Finding the pressure that gives Al8Sn3C3 (C2/m) a chosen volume per atom

The aim is to find the pressure for which Al8Sn3C3 (C2/m) has a volume per atom of 16.9 Å³, with a tolerance of 0.1 Å³. Each run is a calculation with PET-OMAD-S in UPET. Keep in mind that runs exist for 0, 2.5, 5 and 7.5 GPa only.

At 0 GPa, the first run gives 17.5 Å³. At this point the result is too high. It is known that pressure lowers the volume per atom. The search therefore continues with 5 GPa, and the value becomes 16.4 Å³. The last two runs, joined by a straight line, point to about 2.7 GPa. The nearest available setting is 2.5 GPa. It gives 16.9 Å³. The result lies within the tolerance, and no further runs are needed.